Which biaxial strain in the (0001) plane gives TaS2 (R3m) the wanted density of states near the Fermi level

To find the biaxial strain in the (0001) plane that gives TaS2 (R3m) a density of states near the Fermi level of 0.795 states/eV per atom within 0.006 states/eV per atom, I ran rVV10 calculations in the unnamed code. Runs are possible only at -2, -1, 0, +1 and +2 %.

At 0 %, the first run gives 0.819 states/eV per atom. This is above the target, and the direction is not yet known. A second run at −2 % gives 0.775 states/eV per atom. The last two runs give a linear estimate of about −1.1 %. The next run is at −1 %, the nearest setting, and gives 0.794 states/eV per atom. This lies within the tolerance of the target, which ends the search.